We search 13 crystals that contain niobium for one whose formation energy equals -1.92 eV/atom within 0.09 eV/atom. Each candidate in turn gets a calculation with PBE in CP2K.

For each candidate, the mean nearest-neighbour distance is already known from earlier calculations:

| candidate | structure | mean nearest-neighbour distance (Å) |
|---|---|---|
| Zr2NbN3 | P-3m1 | 2.267 |
| La2Nb2O9 | C2/m | 2.022 |
| NbIr2RuO8 | Cmmm | 1.989 |
| NbRu3 | Cu3Au type | 2.764 |
| Sr2NbPbO6 | P4/mmm | 2.241 |
| NbWSiC | P3m1 | 2.313 |
| ScNbPb2O6 | Amm2 | 2.055 |
| Nb3Si | Pm-3n | 2.631 |
| TiNbAl3PtRu4 | Amm2 | 2.584 |
| TiNbSiGe | Pmm2 | 2.619 |
| Li2NbAsO6 | R3 | 1.927 |
| Nb6SiPb | Pm-3 | 2.613 |
| Nb3Al | Pm-3n | 2.674 |

The choice follows a trend from earlier results for crystals that contain niobium: those with a larger mean nearest-neighbour distance mostly have a higher formation energy.

The first candidate, NbWSiC, gives -0.15 eV/atom. A smaller mean nearest-neighbour distance should bring the value down, so we try Li2NbAsO6 (1.927 Å) and find -1.94 eV/atom. The crystal thus fulfils the condition, and the search ends after two runs.